Choosing the biaxial strain in the (110) plane for a set mean nearest-neighbour distance in BaTe (rock salt)

The question is which biaxial strain in the (110) plane brings the mean nearest-neighbour distance of BaTe (rock salt) to 3.473 Å within 0.002 Å. It is answered by runs with PBEsol in Quantum ESPRESSO. Results can be obtained at -2, -1, 0, +1 and +2 % only.

The search starts at -2 %. The result is 3.405 Å. So far the value is too low. It is known that stretching a crystal usually moves its atoms apart. This points to -1 % as the next setting. The result is 3.440 Å.

Joined by a straight line, the last two runs reach the target at about -0.1 %. So the next run is at 0 %, the nearest setting available. It gives 3.474 Å. The result is close enough to the target. No further runs are needed.